# Finding the strain along [001] under uniaxial stress at which WO3 (ReO3 type) reaches a target band gap

We determine at what strain along [001] under uniaxial stress the band gap of WO3 (ReO3 type) comes to 0.55 eV within a tolerance of 0.01 eV. The calculations are carried out with PBEsol in Quantum ESPRESSO. Within the present set of calculations, the setting can take only the values -4.5, -3, -1.5 and 0 %, and values in between are not accessible.

The search opens with a run at 0 %, which gives 0.58 eV.

The extreme setting used in the first run produced a value that was too high, which leaves only one side of the range open. The run with -1.5 % follows and gives 0.55 eV. With this value inside the tolerance, the search is complete after two runs.